Using PET-MAD-S 1.6 in UPET, I searched for the strain along [100] under uniaxial stress that gives SiGe5 (Imm2) a volume per atom of 22.16 Å³, within 0.02 Å³. I could only run the calculations at -3, -2, -1 and 0 %.

The first run, at 0 %, gives 22.40 Å³. Because stretching a crystal usually gives it more volume and the current value is too high, the next setting to try is -1 %. It gives 22.28 Å³. A straight line through the last two runs reaches the target at about -2.0 %. The nearest available setting is -2 %, which gives 22.16 Å³. This is within the tolerance, so I stopped after three runs.

All runs mentioned so far are summarized below, in the order they were done.

<table>
<tr><th>strain (%)</th><th>volume per atom (Å³)</th></tr>
<tr><td>0</td><td>22.40</td></tr>
<tr><td>-1</td><td>22.28</td></tr>
<tr><td>-2</td><td>22.16</td></tr>
</table>